# Matching a required estimated Vickers hardness within crystals of three elements

The question is which of these 16 crystals of three elements has an estimated Vickers hardness of 8.01 GPa, within 0.30 GPa. The estimated Vickers hardness is calculated with SevenNet-l3i5 in SevenNet, one candidate at a time. For each candidate, the mean nearest-neighbour distance from earlier calculations is as follows.

| candidate | structure | mean nearest-neighbour distance (Å) |
|---|---|---|
| Al4AsP3 | Amm2 | 2.39 |
| AlIn4N5 | R3m | 2.10 |
| GaAlP2 | P-4m2 | 2.38 |
| Si16Ge3C | P1 | 2.26 |
| Ga3In2P5 | C2 | 2.43 |
| AlGa5N6 | Cm | 1.95 |
| AlB2Sb3 | Imm2 | 2.38 |
| Ga4P3N | P-43m | 2.18 |
| Ga2InN3 | P6_3mc | 1.99 |
| In5As4P | R3m | 2.65 |
| Si3GeC2 | Cm | 1.98 |
| AlIn3N4 | Pm | 2.04 |
| In7As3P4 | R3m | 2.60 |
| Ga5InAs6 | P31m | 2.50 |
| Si6Ge5Sn | P31m | 2.44 |
| Si2Ge3C | I-4m2 | 2.23 |

The choice follows a trend seen in earlier results for crystals of three elements: those with a larger mean nearest-neighbour distance mostly have a lower estimated Vickers hardness.

1. For Al4AsP3, the first candidate, the result is 5.81 GPa.
2. That is too low, so the next pick has a smaller mean nearest-neighbour distance: Si2Ge3C, with 2.23 Å. It gives 5.02 GPa.
3. The result for Si2Ge3C moved away from the target, against the rule of thumb, so the mean nearest-neighbour distance is not all that matters here. The search goes on. Since the value falls short, a candidate with a smaller mean nearest-neighbour distance comes next. That is Ga2InN3 (1.99 Å), which gives 10.84 GPa.
4. Drawing a straight line through the last two results gives a mean nearest-neighbour distance of roughly 2.11 Å. The closest remaining match is AlIn4N5 at 2.10 Å, with a result of 8.04 GPa.

With this result inside the tolerance, the search is complete after four runs.